Among 12 crystals of space group C2/m, one is sought whose formation energy equals -1.26 eV/atom to within 0.10 eV/atom. Calculations with PBEsol in Quantum ESPRESSO are made for a single candidate at a time. The candidates and their volume per atom, as obtained in earlier calculations, are tabulated below.

\begin{tabular}{lr}
\hline
candidate & volume per atom (Å³) \\
\hline
Mg3ZnS4 & 16.975 \\
Na2MoO3 & 11.150 \\
HfTiO4 & 12.700 \\
Al4Cu5Ir & 13.609 \\
Tl2BiSbS4 & 25.482 \\
KCu3S2 & 17.109 \\
CsLaNi4As4 & 18.869 \\
Al8Sn3C3 & 17.292 \\
ZrTi6N7 & 9.680 \\
Cu2AgIr & 13.554 \\
Sr2ScRuO6 & 12.472 \\
AlIn2Cu3O6 & 12.290 \\
\hline
\end{tabular}

Earlier results for crystals of space group C2/m show that those with a larger volume per atom mostly have a higher formation energy, and this guides the choice of candidates.

First to be calculated is ZrTi6N7, with a formation energy of -1.93 eV/atom.

This is too low, so a crystal with a larger volume per atom comes next: Sr2ScRuO6, whose volume per atom is 12.472 Å³. It gives -2.59 eV/atom.

The rule of thumb fails for Sr2ScRuO6, whose result lies further from the target, so the volume per atom cannot be all that matters. The search continues from here. Since the result is below the target, KCu3S2 is chosen next for its larger volume per atom of 17.109 Å³. Its result is -0.50 eV/atom.

A straight line through the two most recent results gives an estimated volume per atom of 15.423 Å³ for the target. Mg3ZnS4, whose volume per atom of 16.975 Å³ is the nearest available, gives -1.25 eV/atom.

That matches the target of -1.26 eV/atom to within tolerance, so this crystal is the one sought, found after four runs.